This search asks at which thickness of a film with (100) faces the mean nearest-neighbour distance of LiZnPS4 (I-4) reaches 2.123 Å, within 0.001 Å. PET-OMat-S calculations in UPET answer it. For this question, the data set offers runs at 5.7, 8.6, 11.4 and 14.3 Å and nowhere else.

We start at 14.3 Å and obtain 2.144 Å. A value that is too high at the outermost setting leaves only one direction open. The search therefore tries 11.4 Å next and obtains 2.139 Å. The last step goes the right way but not far enough, so the next run moves on to 5.7 Å. It gives 2.123 Å. This lies within the tolerance, so the search stops.